I wanted to find the share of As replaced by P at which ZnGeAs2 (I-42d) had a band gap of 1.43 eV, to within 0.04 eV, and ran r2SCAN calculations in VASP 6.6.1 to find it. I was limited to runs at 0, 25, 50, 75 and 100 %, so no intermediate settings were tried.

The first run, at 50 %, gave 1.19 eV.

This was too low. With only one result I could not tell which way to move, so the second run was at 75 %, giving 1.35 eV.

The step was in the right direction but too small. Going further to 100 % gave 1.44 eV.

With that run inside the tolerance, the search was complete after three runs.

For exactly 1.43 eV, interpolating between the runs gave a setting of about 97.2 %.